**Tuning the volume per atom of VGaC2 (Cm) by biaxial strain in the (001) plane**

I sought the biaxial strain in the (001) plane at which the volume per atom of VGaC2 (Cm) comes to 12.4 Å³ with a tolerance of 0.1 Å³, running PBEsol calculations in the unnamed plane-wave code at several settings. Calculations are available only at the following settings: 0, +1.5, +3 and +4.5 %.

At +3 %, the starting point, the result is 12.2 Å³.

It is known that stretching a crystal usually gives it more volume. With the current value too low, this points me towards +4.5 %, where the result is 12.4 Å³.

This lies within the tolerance of the target, so I end the search here, after two runs.